Screening crystals of space group Imm2 for a target volume per atom

One of 10 crystals of space group Imm2 is wanted with a volume per atom of 22.93 Å³, within 0.50 Å³. Candidates are calculated one at a time with PBE, using VASP 6.6.1.

What is known beforehand is the mean atomic mass of each crystal, listed in the table below.

```
candidate     mean atomic mass (u)
Nb2CN                         53.0
Mg2Zn2SiSnO8                  32.4
BeCd2SeS2                     62.8
ZrHfW2Mo2                    138.2
MnCr5Sb3                      75.6
Na2Bi2SeS3                    79.9
AlIn4Sb4As                   104.8
Mg2ZnIn                       57.2
ZnCdSnO3                      57.4
CoNiRu                        72.9
```

Among crystals of space group Imm2, the mean atomic mass and the volume per atom tend to rise together in earlier results, so a higher mean atomic mass points to a larger volume per atom. This helps decide where to look.

For Mg2ZnIn, the first crystal tried, the result is 21.53 Å³. The result falls short, which calls for a crystal with a higher mean atomic mass. The choice falls on BeCd2SeS2, at 62.8 u, and the calculation gives 22.81 Å³. That falls inside the tolerance, so this is the crystal the search set out to find.